Searching crystals that contain silicon for a given degree of spin polarisation near the Fermi level

This entry searches 12 crystals that contain silicon for a degree of spin polarisation near the Fermi level of 76 % within 2 %, calculating one candidate at a time by SCAN in VASP 6.6.1. The structures used here had been relaxed beforehand with PBE, not with the method of the calculations themselves. I list the candidates with their mean atomic mass, which is known in advance.

| candidate | structure | mean atomic mass (u) |
|---|---|---|
| ZrTiCoSi2 | I-4m2 | 51 |
| SrMnSi2 | I4/mmm | 50 |
| HfTiCoSi2 | I-4m2 | 68 |
| GdCo2SiGe | I4mm | 75 |
| Co7SiGe | P3m1 | 57 |
| CrSi | CsCl type | 40 |
| Hf3MoSi4 | Pm | 93 |
| CeCo2SiGe | I4mm | 72 |
| Fe3Si | Pm-3n | 49 |
| TmCo2Si2 | I4/mmm | 69 |
| CrSi | P2_13 | 40 |
| CrSi | P6_3/mmc | 40 |

For crystals that contain silicon, earlier results show that a lower degree of spin polarisation near the Fermi level mostly comes with a higher mean atomic mass. This guides my choice among the candidates. I start with Co7SiGe and obtain 47 %. The result stays under the target, so the next candidate should have a lower mean atomic mass. For CrSi (CsCl type), with 40 u, I get 76 %. This crystal meets the target of 76 %, so the search ends here.